This part searches for a value of the biaxial strain in the (001) plane that brings the strain normal to the plane of Zn2SnPb (Pm) to 2.1 %. Results within 0.2 % count as a match. The method is PBE, and the program is VASP 6.6.1. We were limited to runs at -2, -1, +1 and +2 %.

The first run, at +2 %, gives -2.2 %. So far the result is too low. Since a crystal that is stretched in a plane usually gets thinner across it, the next setting should be +1 %. The run with +1 % gives -1.0 %.

Following a straight line through the last two points, the target lies near -1.6 %. The next run is therefore at -2 %. It gives 2.1 %. This result is within the tolerance of the target. The search ends here.

Here are all the runs in the order they were carried out.

```
strain (%)  normal strain (%)
2                        -2.2
1                        -1.0
-2                        2.1
```